### Crystals of four elements: crystal with a given maximum atomic spin moment

Of 10 crystals of four elements, one with a maximum atomic spin moment of 0.944 μB, within 0.200 μB, is sought. Each candidate is calculated in turn with HISS in the unnamed plane-wave code. Mean nearest-neighbour distance of the candidates, from earlier calculations:

```
candidate   structure  mean nearest-neighbour distance (Å)
BaSrCo4O6        C2/m                                 1.99
FeAg2GeSe4     Pmn2_1                                 2.44
AlFeAu2O4        R-3m                                 2.00
Ba2SrRuO6         R-3                                 2.11
FeCoRuGe         P3m1                                 2.48
KMnAgCl6         P312                                 2.43
Mg4ZnNi3O8      P-6m2                                 2.00
GdYSc2O6       Pmn2_1                                 2.11
Gd4BiSbO4      P4/mmm                                 2.51
KLiMnCl6         P312                                 2.40
```

For crystals of four elements, earlier results indicate that mean nearest-neighbour distance and maximum atomic spin moment mostly rise together: a larger mean nearest-neighbour distance usually means a larger maximum atomic spin moment. The next candidate is picked on this basis.

First candidate: FeAg2GeSe4, with a maximum atomic spin moment of 3.636 μB.

Above the target, so the choice moves to a smaller mean nearest-neighbour distance. Ba2SrRuO6 (2.11 Å) gives 1.257 μB.

Too high. Next candidate, smaller in mean nearest-neighbour distance: AlFeAu2O4 (2.00 Å), with 4.210 μB.

With AlFeAu2O4, the result moved away from the target. The rule of thumb fails here, so mean nearest-neighbour distance is not the only factor. The search continues. Since the last result is too high, the next candidate has a smaller mean nearest-neighbour distance: BaSrCo4O6, at 1.99 Å, giving 0.921 μB.

The target is 0.944 μB, and this crystal meets it. Total: four runs.